The goal: among 15 films with (10-10) faces, find an electron affinity of 2.2 eV. Within 0.1 eV is fine. The electron affinity comes from SCAN, run in VASP, candidate by candidate. We didn't relax the structures in this step. They'd been relaxed with PBEsol before.

First, the band gap of each candidate. These come from earlier calculations.

| candidate | crystal structure | film | band gap (eV) |
|---|---|---|---|
| ScAl5SeC3S2(10-10) | – | 10 Å, Sc at the surface | 1.81 |
| Al6SeC3S2(10-10) | – | 10 Å, Al at the surface | 1.86 |
| AlAs(10-10) | wurtzite | 6.9 Å | 1.83 |
| SiC(10-10) | wurtzite | 16.0 Å, H-capped | 2.91 |
| AlSb(10-10) | wurtzite | 7.5 Å | 1.26 |
| Al6SbAs5(10-10) | P31m | 12.2 Å | 1.63 |
| BP(10-10) | wurtzite | 11.0 Å | 0.76 |
| Ge(10-10) | P6_3/mmc | 13.9 Å, H-capped | 0.62 |
| AlN(10-10) | wurtzite | 16.2 Å | 3.17 |
| Al5GaSeC3S2(10-10) | – | 10 Å, Ga at the surface | 1.71 |
| SiGe(10-10) | wurtzite | 13.6 Å, H-capped | 0.93 |
| HgS(10-10) | P3_221 | 11.9 Å | 1.80 |
| Mg2ZnO3(10-10) | P-3m1 | 10.4 Å | 0.32 |
| CdPbS2(10-10) | R-3m | 3.5 Å | 0.81 |
| LiIO3(10-10) | P6_3 | 4.7 Å | 4.80 |

We look at earlier results for films with (10-10) faces. Those with a larger band gap mostly show a smaller electron affinity. So we choose with that in mind. For CdPbS2(10-10), the electron affinity is 3.7 eV. That's our starting point. Too high. So next we want a larger band gap. That's SiC(10-10), at 2.91 eV. It gives 2.2 eV. So this is the crystal we were looking for.